I go through 12 silver-doped crystals one by one, calculating the gap between filled and empty levels with HSE06 in the unnamed code, until one is within 0.100 eV of 1.829 eV.

I collect the change in volume per atom of each candidate from earlier calculations in the table below.

```
candidate,crystal structure,defect,change in volume (%)
LiTaO3,R3c,"Ag-doped, cell of 70 atoms",-0.426
MgWO4,P2/c,"Ag-doped, cell of 24 atoms",3.721
CuBC4N4,P-43m,"Ag-doped, cell of 40 atoms",4.469
CdSnP2,I-42d,"Ag-doped, cell of 32 atoms",-0.746
InCuTe2,I-42d,"Ag-doped, cell of 32 atoms",1.413
InGaZnO4,R3m,"Ag-doped, cell of 28 atoms",-0.202
MgSe,wurtzite,"Ag-doped, cell of 48 atoms",0.105
HfPbO3,R3c,"Ag-doped, cell of 30 atoms",-3.344
CdCu2SiS4,Pmn2_1,"Ag-doped, cell of 32 atoms",-0.462
BiFeO3,R3c,"Ag-doped, cell of 40 atoms",1.533
Cu2HgSiTe4,I-42m,"Ag-doped, cell of 40 atoms",-0.654
BaSi2,Pnma,"Ag-doped, cell of 24 atoms",-0.094
```

Earlier results for silver-doped crystals show that those with a larger change in volume per atom mostly have a larger gap between filled and empty levels. I use this to choose the next candidate. I start with Ag-doped CdCu2SiS4: 0.000 eV. Too low. I switch to a larger change in volume per atom, choosing Ag-doped BiFeO3 at 1.533 %: 1.858 eV. It matches 1.829 eV within the tolerance, so this is the crystal I wanted.